## Tuning the mean nearest-neighbour distance of BaTi2PbO6 (P4/mmm) by biaxial strain in the (110) plane

Calculations with PBE in Quantum ESPRESSO are used to determine the biaxial strain in the (110) plane at which BaTi2PbO6 (P4/mmm) has a mean nearest-neighbour distance of 2.142 Å, within 0.001 Å. Because the runs were restricted to -1, 0, +1 and +2 %, intermediate settings are not considered here.

Starting at 0 %, the calculation returns 2.156 Å. Given that stretching a crystal usually moves its atoms apart, and that the present value is too high, the setting -1 % follows. Its result is 2.142 Å. This lies within the tolerance, and the search ends.